### Target transverse speed of sound of InN (wurtzite) via control of share of In replaced by Al

Objective: find the share of In replaced by Al at which the transverse speed of sound of InN (wurtzite) reaches 3.851 km/s within 0.200 km/s. Each run is a PBEsol calculation in VASP. Runs are available only at the following settings: 0, 25, 50, 75 and 100 %.

At 100 %, the calculated value is 6.069 km/s.

First run: boundary setting, value too high. Consequently only one direction is open. The next run, with 75 %, returns 4.587 km/s.

Direction correct, step insufficient. Next run at 50 %: 3.778 km/s.

The result agrees with the target of 3.851 km/s within the tolerance. The search is complete after three runs.